## Share of Sn replaced by Si as a handle on the band gap of Li2SnF6 (P321)

We look for the share of Sn replaced by Si that gives Li2SnF6 (P321) a band gap of 6.2 eV, within 0.1 eV, using PBEsol+D3 calculations in GPAW. The crystal structures were relaxed beforehand with HSE06, a different method from the one used for these values. You may choose from 0, 33.3, 66.7 and 100 %, and no other settings are possible.

Starting at 100 %, the result is 8.3 eV.
Since the starting setting was an extreme one and its result came out too high, the search can only move in one direction. Trying 33.3 % gives 5.8 eV.
Since the results at 33.3 % and 100 % lie on either side of the target, 66.7 % is tried next and gives 6.2 eV.
Since this is within the tolerance, no further runs are needed. In total the search took three runs.